Calculations with PBEsol in VASP, carried out for one candidate at a time, are used to find which of 13 crystals of space group I-4m2 has a maximum zone-centre phonon frequency without LO shift of 313.22 cm⁻¹ within 20.00 cm⁻¹.

The table below lists the mean nearest-neighbour distance of each candidate, taken from earlier calculations.

<table>
<tr><th>candidate</th><th>mean nearest-neighbour distance (Å)</th></tr>
<tr><td>ZrHfGe2O8</td><td>1.811</td></tr>
<tr><td>In5As4P</td><td>2.614</td></tr>
<tr><td>NaLu2CuO4</td><td>2.201</td></tr>
<tr><td>B3Sb2As</td><td>2.183</td></tr>
<tr><td>Ge5C</td><td>2.264</td></tr>
<tr><td>AlIn2AsP2</td><td>2.484</td></tr>
<tr><td>MgHg2Te3</td><td>2.803</td></tr>
<tr><td>In2CuAsS2</td><td>2.430</td></tr>
<tr><td>BeCd2Se3</td><td>2.455</td></tr>
<tr><td>Al3Ga2P5</td><td>2.363</td></tr>
<tr><td>Hg2PbSeS2</td><td>2.626</td></tr>
<tr><td>AlGa2AsP2</td><td>2.382</td></tr>
<tr><td>Ga3SbP2</td><td>2.423</td></tr>
</table>

In earlier work on crystals of space group I-4m2, crystals with a larger mean nearest-neighbour distance were mostly found to have a lower maximum zone-centre phonon frequency without LO shift. The search uses this tendency to select candidates. Calculated first, MgHg2Te3 has a maximum zone-centre phonon frequency without LO shift of 253.91 cm⁻¹. This is too low, so a crystal with a smaller mean nearest-neighbour distance is taken next: Hg2PbSeS2, whose mean nearest-neighbour distance is 2.626 Å. It gives 243.86 cm⁻¹. With Hg2PbSeS2, the result moves away from the target, which shows that the mean nearest-neighbour distance is not all that counts. The search is continued. A result below the target calls for a crystal with a smaller mean nearest-neighbour distance. The next candidate, BeCd2Se3 (2.455 Å), gives 471.24 cm⁻¹. Following a straight line through the two most recent results leads to a mean nearest-neighbour distance near 2.574 Å. The next candidate is therefore In5As4P, at 2.614 Å, giving 299.32 cm⁻¹. This crystal is therefore the one sought, and the search ends.